I tried to determine the biaxial strain in the (010) plane at which Ge2SeS (Pmn2_1) reaches a band gap of 1.55 eV, allowing a deviation of 0.04 eV. All runs were done with G0W0@PBE in VASP. The crystal structures used here had already been relaxed with rev-vdW-DF2. I could only run the calculations at -1.2, 0, +1.2 and +2.4 %.

At +1.2 %, where I began, the value came out as 1.41 eV. Since the result was too low and a single run did not show the direction, I ran a second calculation at 0 %, which gave 1.10 eV. That step took me further from the target. I therefore went to the other side and calculated at +2.4 %, getting 1.54 eV. That is close enough to the target of 1.55 eV, and the search ended after three runs.

The table below lists all of my runs in the order I made them.

| strain (%) | band gap (eV) |
|---|---|
| 1.2 | 1.41 |
| 0 | 1.10 |
| 2.4 | 1.54 |